### Candidates among crystals that contain scandium for a set band gap

The search covers 12 crystals that contain scandium. The goal is a band gap within 0.10 eV of 1.15 eV, computed with PBE in CP2K 2026.2 for one candidate after another. The crystal structures had been relaxed with PBEsol before these calculations. The candidates and their known mean atomic masses:

| candidate | mean atomic mass (u) |
|---|---|
| Ca2Mg2ScHfGe4 (Amm2) | 64 |
| La2Y2Sc3AlO12 (P-4) | 40 |
| Sc3InN4 (P4/mmm) | 38 |
| CaScGa8 (C2/m) | 64 |
| La2Sc2SiGe (I4mm) | 78 |
| LaScTa2O8 (Cm) | 56 |
| Sc2TeSeO (Cm) | 62 |
| Sc2GaN3 (P-3m1) | 34 |
| LaScZnO4 (I4mm) | 45 |
| Sc2TeSeO (P1) | 62 |
| ScB3N4 (Cm) | 17 |
| La2ScAlO6 (P4/mmm) | 45 |

Earlier calculations on crystals that contain scandium show mean atomic masses and band gaps mostly moving in opposite directions: a higher mean atomic mass tends to come with a smaller band gap. The search relies on this. The search starts with CaScGa8, which yields 0.00 eV. Since the value falls short of the target, we pick LaScZnO4, with a lower mean atomic mass of 45 u. Its result is 0.44 eV. The last result is below the target, so Sc3InN4 follows, whose mean atomic mass of 38 u is lower. It yields 0.30 eV. The rule of thumb fails for Sc3InN4, whose result is further from the target. Since the mean atomic mass does not tell the whole story, the search continues. To raise the value, the next choice has a lower mean atomic mass: Sc2GaN3, with 34 u, giving 0.80 eV. The value is too low. Moving to a lower mean atomic mass, we take ScB3N4, whose mean atomic mass is 17 u, and obtain 1.16 eV. That matches the target of 1.15 eV, and the search among the crystals stops here.